### Selection among crystals that contain germanium by maximum zone-centre phonon frequency without LO shift

This search looks for a crystal with a maximum zone-centre phonon frequency without LO shift of 780.7 cm⁻¹, within 30.0 cm⁻¹, among 14 crystals that contain germanium. Each candidate is calculated separately with vdW-DF-C09 as implemented in SIESTA 5.4.2. The candidates and their volume per atom, known from earlier calculations, are as follows.

```
candidate	volume per atom (Å³)
GePb3C2 (Imm2)	23.124
GeO2 (rutile)	9.672
TiGe (NiAs type)	17.672
ScZnGe (P-62m)	17.077
GeSiC2 (P-6m2)	14.731
SiGe (NiAs type)	18.320
SiGe (wurtzite)	21.802
ZnGe2SnO7 (C2)	12.464
Ge3C (P3m1)	17.584
MgGeN2 (R-3m)	9.752
MgGeN2 (P3m1)	12.318
GeSe2 (CdI2 type)	22.183
Ge3Te2Se (P3m1)	25.930
MgGe2SnO7 (C2)	12.514
```

Earlier results for crystals that contain germanium show that those with a larger volume per atom mostly have a lower maximum zone-centre phonon frequency without LO shift. This guides the choice of candidates. Starting with ScZnGe, the calculated maximum zone-centre phonon frequency without LO shift is 244.6 cm⁻¹. With the value too low, the next choice is MgGeN2 (R-3m), whose volume per atom of 9.752 Å³ is smaller. The calculation gives 660.4 cm⁻¹. This is below the target, so a crystal with a smaller volume per atom is taken next: GeO2, with a volume per atom of 9.672 Å³. It gives 810.0 cm⁻¹. With this result the target of 780.7 cm⁻¹ is met within the tolerance, and the search among the crystals ends here.